Matching a wanted surface energy across films with (11-20) faces

Target: a surface energy of 0.50 J/m² within 0.08 J/m², among 12 films with (11-20) faces. Each candidate is calculated in turn with PBEsol in VASP. Below are the mean nearest-neighbour distances of all candidates, as calculated earlier.

\begin{tabular}{lrrr}
\hline
candidate & crystal structure & film & mean nearest-neighbour distance (Å) \\
\hline
Ga2In3As2P3(11-20) & R3m & 8.2 Å & 2.44 \\
CrFeTe2(11-20) & P-3m1 & 4.0 Å & 2.58 \\
CaSb2O6(11-20) & P-31m & 5.3 Å & 1.96 \\
MgSnAs2(11-20) & R3m & 4.3 Å & 2.53 \\
Be3HgSe2S2(11-20) & R3m & 5.5 Å & 2.16 \\
Bi(11-20) & R-3m & 6.8 Å & 2.93 \\
GePb2C(11-20) & R3m & 8.1 Å & 2.26 \\
LiAlO2(11-20) & R-3m & 8.4 Å & 1.88 \\
LiTaO2(11-20) & P6\_3/mmc & 7.2 Å & 1.98 \\
Cd4HgTe5(11-20) & R3m & 9.2 Å & 2.77 \\
ZnTe(11-20) & wurtzite & 4.3 Å & 2.55 \\
CoAg(11-20) & WC type & 5.3 Å & 2.40 \\
\hline
\end{tabular}

Among films with (11-20) faces, those with a larger mean nearest-neighbour distance have mostly had a lower surface energy in earlier results, which guides the search.

Starting with Ga2In3As2P3(11-20): surface energy 0.61 J/m².

The result is too high, which points to a larger mean nearest-neighbour distance. The next candidate is therefore MgSnAs2(11-20), with a mean nearest-neighbour distance of 2.53 Å, and it gives 0.46 J/m².

This crystal is the one looked for, and the search ends here.